## Search among crystals of space group Imm2 for a wanted mean nearest-neighbour distance

Among 11 crystals of space group Imm2, we looked for a crystal with a mean nearest-neighbour distance of 2.781 Å, within 0.030 Å. Each candidate was calculated separately with PET-OMat-S in UPET. For all candidates, the mean atomic mass was available in advance, as listed in the following table.

\begin{tabular}{lr}
\hline
candidate & mean atomic mass (u) \\
\hline
B5As3N2 & 30.7 \\
Al3As2N & 40.8 \\
Ga3Sb2As & 87.9 \\
Ge2Sn3C & 85.6 \\
Si2GeSnC2 & 45.3 \\
Al2GaSbP2 & 51.2 \\
In3Sb2As & 110.5 \\
Hf3MoN4 & 85.9 \\
Lu3CoPt2Bi3 & 177.9 \\
Ga2BAs2P & 55.2 \\
GaIn2SbAs2 & 95.2 \\
\hline
\end{tabular}

For crystals of space group Imm2, earlier results had shown that the mean atomic mass and the mean nearest-neighbour distance mostly rose together, with a higher mean atomic mass giving a larger mean nearest-neighbour distance. We relied on this when choosing.

We started with B5As3N2, which gave 1.764 Å. Because the last result was too low, Lu3CoPt2Bi3, with a higher mean atomic mass of 177.9 u, was calculated next and gave 2.786 Å. This was the crystal we had been looking for, and the search ended there.